### Finding the pressure that gives Ga7Te10 (R32) the wanted lattice parameter a

We look for the pressure that gives Ga7Te10 (R32) a lattice parameter a of 13.8575 Å, within 0.0500 Å, using PET-MAD-S 1.6 calculations in UPET. You may choose from 0, 2, 4, 6 and 8 GPa, and no other settings are possible.

A first calculation at 0 GPa yields 14.5373 Å. So far the result is too high, and it is known that pressure usually shortens the lattice parameters. The search therefore continues with 4 GPa and obtains 13.8644 Å. With this, the result is within the tolerance and we stop after two runs.